There are 11 crystals that contain molybdenum to choose from, and the aim is a maximum zone-centre phonon frequency without LO shift of 927.6 cm⁻¹, within 5.0 cm⁻¹. Each candidate's maximum zone-centre phonon frequency without LO shift is computed separately at the PBE+D3(BJ) level in VASP 6.6.1.

For each candidate the volume per atom has been computed before, and the results are set out here.

| candidate | volume per atom (Å³) |
|---|---|
| Mo4TeSe7 (Pm) | 20.308 |
| MoS2 (P6_3/mmc) | 17.265 |
| CdMoTeO6 (P-42_1m) | 14.152 |
| TaMoS4 (P-6m2) | 18.034 |
| WMoSe2S2 (R3m) | 18.506 |
| MoSeS (R3m) | 18.305 |
| MoAsBr (R3m) | 19.738 |
| MoS2 (R3m) | 17.169 |
| TaMoSe2S2 (P-6m2) | 19.223 |
| NbMoS4 (P-6m2) | 17.932 |
| MoSe2 (P6_3/mmc) | 19.737 |

Earlier results for crystals that contain molybdenum show that those with a larger volume per atom mostly have a lower maximum zone-centre phonon frequency without LO shift, and this guides the choice of candidate.

1. We begin with WMoSe2S2, which gives 439.2 cm⁻¹.
2. This is too low, so a crystal with a smaller volume per atom is taken next: CdMoTeO6, whose volume per atom is 14.152 Å³. It gives 929.7 cm⁻¹.

This crystal therefore meets the requirement, and the search is complete.